### Which pressure gives WMoO6 (P4mm) the wanted lattice parameter a

We search for the pressure that brings the lattice parameter a of WMoO6 (P4mm) to 5.280 Å, allowing 0.003 Å, using PBE in SIESTA. We can run the calculation at 0, 3, 6 and 9 GPa, but not at any other setting.

A first run at 0 GPa yields 5.335 Å. The value so far is too high. Since pressure usually shortens the lattice parameters, the next run moves to 6 GPa. It gives 5.299 Å. A straight line through the last two runs reaches the target at about 9.2 GPa. The nearest available setting is 9 GPa, which gives 5.279 Å. That meets the target of 5.280 Å within the tolerance. The search ends after three runs.